The target is a lattice parameter a of 3.21 Å for MgZn4O5 (R3m), within 0.01 Å, and the setting to be found is the pressure. All runs use rigid-ion Morse in LAMMPS. The available settings are limited to 0, 5, 10 and 20 GPa, and no runs are possible between or beyond them.

The search begins at 10 GPa. The result is 3.15 Å.

So far the result is too low. It is known that pressure usually shortens the lattice parameters, and this points to 0 GPa as the next setting. That run gives 3.21 Å. The value falls within the tolerance of the target, which completes the search in two runs.